Cu3Rh (Cmmm): share of Cu replaced by Ag required for a target density

The share of Cu replaced by Ag is sought at which Cu3Rh (Cmmm) has a density of 11.19 g/cm³, within 0.05 g/cm³, using calculations with PBEsol in SIESTA 5.4.2. No settings other than 0, 33.3, 66.7 and 100 % were accessible to the calculations.

A first calculation at 66.7 % gives 10.82 g/cm³.

Since the value is too low and one run leaves the direction open, the next run is at 0 %, giving 10.15 g/cm³.

The step moved away from the target. On the other side, at 100 %, the result is 11.17 g/cm³.

This lies within the tolerance, and the search ends after three runs.